### Finding the strain along [100] under uniaxial stress that gives Al2GaInO6 (Cm) a chosen band gap

Using VASP 6.6.1 with PBE, we search for the strain along [100] under uniaxial stress at which Al2GaInO6 (Cm) reaches a band gap of 2.23 eV, within 0.01 eV. Calculations are available only at the following settings: -3, -2, -1 and 0 %.

The first run, at −3 %, gives 2.26 eV. Since the first run already sat at one end of the range of settings and its value was too high, the remaining candidates all lie on one side of it. Of these, −2 % comes next, and it gives 2.23 eV. This lies close enough to the target, and we stop here.